## A target minimum direct gap among crystals that contain nitrogen

We ask which of 8 crystals that contain nitrogen has a minimum direct gap of 0.612 eV, within 0.040 eV. We compute the minimum direct gap for one candidate at a time with rev-vdW-DF2 in VASP. The crystal structures were relaxed beforehand with r2SCAN+D3(BJ). The mean atomic mass is already known for every candidate, as listed below.

| candidate | structure | mean atomic mass (u) |
|---|---|---|
| PtH12C12N2Cl4 | P-1 | 16.81 |
| NiH12C12N2Cl4 | P-1 | 12.41 |
| AlB3N4 | Imm2 | 14.43 |
| PdH12C12N2Cl4 | P-1 | 13.95 |
| H7C14N2Cl | P-1 | 9.94 |
| H7C14N2F | P-1 | 9.26 |
| AlB2N3 | R32 | 15.10 |
| H9C14NO | P2_1/c | 8.29 |

In earlier results for crystals that contain nitrogen, a higher mean atomic mass usually accompanies a larger minimum direct gap. Candidates are chosen with this in mind.

1. The search begins with H9C14NO. Its minimum direct gap is 0.490 eV.
2. Since the value is below the target, we try H7C14N2Cl, with a higher mean atomic mass of 9.94 u. This gives 0.153 eV.
3. H7C14N2Cl does not follow the trend. Its result moves away from the target, so the mean atomic mass is not the sole guide. The search goes on. Since the value is below the target, we try NiH12C12N2Cl4, with a higher mean atomic mass of 12.41 u. This gives 0.628 eV.

The target, 0.612 eV, is thus met by this crystal. In total the search took three runs.